The task is to find the pressure at which SiC (R3m) has a lattice parameter c of 60.3125 Å, allowing a deviation of 0.0700 Å. To do so, we perform calculations with PBE in VASP. In the present case, a calculation can be run at 0, 4, 8 and 16 GPa only.

We begin at 8 GPa and obtain 60.0162 Å.
The value so far is too low. We know that pressure usually shortens the lattice parameters, so the next setting to try is 4 GPa. It gives 60.3583 Å.
With this result the target is met within the tolerance. In total the search required two runs.